### Tuning the mean nearest-neighbour distance of NiO2 (single layer) by biaxial strain in its plane

Search for the biaxial strain in its plane that brings the mean nearest-neighbour distance of NiO2 (single layer) to 1.845 Å, within 0.002 Å, using PET-MAD-S 1.6 calculations in UPET. Possible settings for the runs: -1.5, 0, +1.5 and +3 % only.

First run at 0 %: 1.856 Å. As the value is too high and stretching a crystal usually moves its atoms apart, the search moves to −1.5 %. This gives 1.844 Å.

That meets the target of 1.845 Å within tolerance. No further runs needed. Interpolated between runs: 1.845 Å exactly at roughly −1.38 %.